Finding the strain along [1-100] under uniaxial stress that gives NbN (NiAs type) the transverse strain we want

For NbN (NiAs type), we look for the strain along [1-100] under uniaxial stress that brings the transverse strain to 0.39 %, within 0.04 %. Each run uses PBEsol in SIESTA. Here the calculations cover -1.5, -0.75, +0.75 and +1.5 % and no other settings.

At +1.5 %, our first calculation gives -0.35 %. Right now we are too low. Here the physics helps: a crystal that is stretched in one direction usually shrinks across it. That points us to -0.75 %, which gives 0.18 %. A straight line through the last two runs hits the target at about -1.64 %. The nearest setting we can use is -1.5 %, and it gives 0.38 %. That falls inside the tolerance around the target, and we are done after three runs.